This section determines the strain along [001] under uniaxial stress at which SnO2 (rutile) attains a minimum direct gap of 2.529 eV, with a tolerance of 0.010 eV. All runs use GLLB-SC in GPAW 26.7.0. The calculations start from structures relaxed with another method, PBE. Runs are possible at -1.5, -0.75, 0, +0.75 and +1.5 % and at no other setting.

We begin at 0 %. The result is 2.593 eV. The value exceeds the target. To learn the direction, we try -1.5 %, which gives 2.722 eV. A straight line through the last two runs reaches the target at about +0.74 %. The nearest available setting is +0.75 %, and it gives 2.528 eV. The result falls within the tolerance around the target. The search is complete after three runs.